For CoCuAu (P3m1), we look for the pressure that gives a change in volume per atom of -4.964 %, to within 0.200 %. Each run is a PET-OMat-S calculation in UPET. We can carry out runs at 2.5, 5, 7.5 and 10 GPa and at no other settings.

Our first calculation is made at 10 GPa. It gives -5.660 %.

An extreme setting was used first, and it produced a value below what we want. The search can only go one way from there. The next run, with 7.5 GPa, gives -4.430 %.

No available setting meets the tolerance. The neighbours 7.5 GPa and 10 GPa bracket -4.964 %, yet both miss it by too much. The best we can offer is 7.5 GPa, which gives -4.430 %. Interpolating linearly between them puts the target at roughly 8.6 GPa.